## Screening crystals that contain aluminium by volume per atom

The task: among 9 crystals that contain aluminium, find one with a volume per atom of 25.5 Å³, within 0.6 Å³. Each candidate is calculated in turn with r2SCAN+D3(BJ)-ATM in the unnamed code.

Each candidate comes with a known mean atomic mass:

```
candidate          mean atomic mass (u)
Sc3AlN4 (R-3m)                       27
Al2Ga2InN5 (Imm2)                    38
AlGaInP3 (P3m1)                      51
Al2GaAs3 (P3m1)                      58
LaAlO3 (R-3c)                        43
Y3AlO6 (R3)                          39
Al2SbAs (P3m1)                       63
AlInAs2 (P-4m2)                      73
Al2InP2N (P3m1)                      41
```

We can use a trend here. Earlier results for crystals that contain aluminium show that the volume per atom is mostly larger where the mean atomic mass is higher. This points to the next candidate.

1. The first candidate is Y3AlO6. Its volume per atom comes out at 12.5 Å³.
2. The value is below the target. Next is AlInAs2, with a higher mean atomic mass of 73 u. It gives 25.2 Å³.

That is close enough to 25.5 Å³. The search ends after two runs.